Using PBEsol in GPAW 26.7.0, the biaxial strain in the (001) plane was adjusted from run to run to bring the volume per atom of ZrHfCo4Si4 (C2/m) to 12.94 Å³, within 0.02 Å³. The available settings are limited to -2.4, -1.6, -0.8 and 0 %.

The first run, at 0 %, gives 13.14 Å³. It is known that stretching a crystal usually gives it more volume. As the value at this point was too high, -0.8 % was chosen next and returned 13.01 Å³. A straight line through the last two runs reaches the target at about -1.23 %. The nearest available setting is -1.6 %, which gives 12.89 Å³. The settings -1.6 % and -0.8 % are adjacent, and their results bracket 12.94 Å³. Neither is close enough, so no setting is accepted. The nearest result is 12.89 Å³, from -1.6 %, and a straight line between the two points crosses the target at about -1.27 %.